The target was a Sommerfeld coefficient of 14.272 mJ/(K²·mol of atoms), within 0.800 mJ/(K²·mol of atoms). The candidates were 12 crystals that contain iron. I calculated one at a time, with PBEsol+DMFT in w2dynamics 1.1.5 on the bands of Quantum ESPRESSO 7.5. Before these runs, the structures were relaxed with a different method, PBEsol. DMFT describes the paramagnet at 600 K.

Below is what earlier calculations give for the maximum instantaneous d-shell moment of each candidate.

```
candidate        structure  max. instantaneous moment of a d shell (μB)
Ti3FeS6                R-3                                          1.6
NbFe3           Cu3Au type                                          1.9
Fe2S3                 R-3c                                          1.6
FeGe2               I4/mcm                                          1.8
YFe2           cubic Laves                                          2.1
Fe3Sn             P6_3/mmc                                          2.2
Ti2MnAl2FePt2        P-4m2                                          1.9
Al3Fe2              I4/mmm                                          1.6
Fe3Ni                 C2/m                                          2.3
Fe6Ge2C              P-62m                                          2.1
AlFe2Sn            Heusler                                          1.7
FeGe                P6/mmm                                          1.9
```

I chose by maximum instantaneous d-shell moment. In earlier results for crystals that contain iron, crystals with a larger maximum instantaneous d-shell moment mostly have a larger Sommerfeld coefficient.

First up was Fe3Sn. The result was 35.862 mJ/(K²·mol of atoms).

The result was above the target. So I went to a smaller maximum instantaneous d-shell moment and chose AlFe2Sn (1.7 μB). That gave 4.551 mJ/(K²·mol of atoms).

That falls short. A crystal with a larger maximum instantaneous d-shell moment should help, so I ran NbFe3, whose maximum instantaneous d-shell moment is 1.9 μB. It gave 9.177 mJ/(K²·mol of atoms).

Too low. Next was YFe2, with a larger maximum instantaneous d-shell moment of 2.1 μB. The result was 14.227 mJ/(K²·mol of atoms).

This one fits, so I stopped here.